At which pressure does the volume per atom of AgW (CsCl type) reach 16.423 Å³, within 0.030 Å³? I answered this with PBE calculations in GPAW. Runs are possible at 0, 2, 4 and 8 GPa and at no other settings.

The first run, at 4 GPa, gives 16.287 Å³. The result so far is too low. Since pressure lowers the volume per atom, I moved to 2 GPa, which gives 16.437 Å³. That is within the tolerance, so the search ends here. An interpolation between the runs puts exactly 16.423 Å³ at about 2.19 GPa.